### Worked exercise: screening crystals of three elements for a given formation energy

Out of 13 crystals of three elements, the aim was to find one with a formation energy of -0.6819 eV/atom, allowing 0.0900 eV/atom. Candidates were calculated one after another with LDA in VASP 6.6.1.

For every candidate, the mean atomic mass had been known beforehand. The table below gave it.

<table>
<tr><th>candidate</th><th>structure</th><th>mean atomic mass (u)</th></tr>
<tr><td>PdRh2O4</td><td>spinel</td><td>54</td></tr>
<tr><td>ZrSi3O8</td><td>Cmmm</td><td>25</td></tr>
<tr><td>Nb6CN2</td><td>P312</td><td>66</td></tr>
<tr><td>ZrCoGe2</td><td>P4/nmm</td><td>74</td></tr>
<tr><td>Sc2VN3</td><td>P-3m1</td><td>30</td></tr>
<tr><td>PbSbS2</td><td>P6_3/mmc</td><td>98</td></tr>
<tr><td>Fe3RuSi4</td><td>R3</td><td>48</td></tr>
<tr><td>Ti3AgS3</td><td>P6_3/mmc</td><td>50</td></tr>
<tr><td>Cu3Ag3Sb2</td><td>Pmm2</td><td>95</td></tr>
<tr><td>GaAlSb2</td><td>Ima2</td><td>85</td></tr>
<tr><td>YSc4N5</td><td>R-3m</td><td>34</td></tr>
<tr><td>Cd6TeSe5</td><td>Cm</td><td>100</td></tr>
<tr><td>Ta3SiGe2</td><td>P-3m1</td><td>119</td></tr>
</table>

For crystals of three elements, earlier results indicated that a higher mean atomic mass mostly went with a higher formation energy. We used this to choose among the candidates.

The search started with Sc2VN3. Its formation energy was -2.0312 eV/atom. The last value fell short of the target, so ZrCoGe2, with its higher mean atomic mass of 74 u, was calculated next, giving -0.6582 eV/atom. The value was close enough to -0.6819 eV/atom, and the search stopped with this crystal.